We ask at which pressure the lattice parameter c of TaMo7 (C2/m) reaches 5.452 Å, within 0.005 Å, and answer with PBE calculations in SIESTA. Runs are available at 0, 4, 8 and 16 GPa and at no other setting.

Our first run uses 0 GPa and returns 5.507 Å. It is known that pressure usually shortens the lattice parameters. As the present result is too high, the search continues with 4 GPa and finds 5.480 Å. Drawing a straight line through the last two results places the target near 8.1 GPa. We take 8 GPa, the nearest setting we can use, and obtain 5.453 Å. With this the search reaches 5.452 Å within the tolerance and stops.